Which of the 10 crystals of space group P6_3/mmc that contain iodine has a formation energy of -1.37 eV/atom, to within 0.06 eV/atom? The formation energy is calculated for one candidate at a time with PBE in VASP 6.6.1.

Earlier calculations give the following values of volume per atom for the candidates.

<table>
<tr><th>candidate</th><th>volume per atom (Å³)</th></tr>
<tr><td>La2Al2I</td><td>29.665</td></tr>
<tr><td>La2Ru2I</td><td>29.247</td></tr>
<tr><td>NiHI</td><td>18.070</td></tr>
<tr><td>CsMgI3</td><td>43.704</td></tr>
<tr><td>VHI</td><td>23.660</td></tr>
<tr><td>La2Ir2I</td><td>29.316</td></tr>
<tr><td>CaHI</td><td>22.667</td></tr>
<tr><td>CsMnI3</td><td>42.298</td></tr>
<tr><td>CsCuI3</td><td>38.720</td></tr>
<tr><td>Cs3IO</td><td>44.040</td></tr>
</table>

Earlier results for crystals of space group P6_3/mmc that contain iodine show that those with a larger volume per atom mostly have a lower formation energy, and this guides the choice of the next candidate.

1. The calculation for VHI, the first candidate, yields a formation energy of 0.12 eV/atom.
2. Since the value is too high, Cs3IO is tried next because of its larger volume per atom of 44.040 Å³. Its result is -1.32 eV/atom.

With this result inside the tolerance, the crystal sought has been found.